I searched for the pressure at which the volume per atom of MgSe (rock salt) is 16.1 Å³, give or take 0.3 Å³, using PBEsol in the unnamed code. Keep in mind that the calculations can only be done at -2, -1, 0, 0.9, 4.5, 9, 15, 22.5 and 30 GPa.

First I tried 0 GPa and got 20.2 Å³. With the current value too high, and given that pressure lowers the volume per atom, the sensible next step was 9 GPa. It produced 18.1 Å³. A linear estimate from the last two runs gives about 17.57 GPa. Running at 15 GPa, the nearest setting available, gave 17.1 Å³. The last two runs, joined by a straight line, point to roughly 21.00 GPa. I used 22.5 GPa, the closest available, and it gave 16.2 Å³. That was close enough, so the search ended after four runs.